Setting the biaxial strain in the (0001) plane to obtain a given volume per atom for GaIn3O6 (R3)

Using PET-OMat-S in UPET, we determine the biaxial strain in the (0001) plane at which GaIn3O6 (R3) attains a volume per atom of 12.148 Å³, to within 0.020 Å³. We compute this quantity only at -3, -2, -1 and 0 %.

We start at 0 % and obtain 12.412 Å³.

So far the value is too high. The known trend that stretching a crystal usually gives it more volume points toward -2 %, and the run there produces 12.155 Å³. The result meets the tolerance, and no further runs are needed.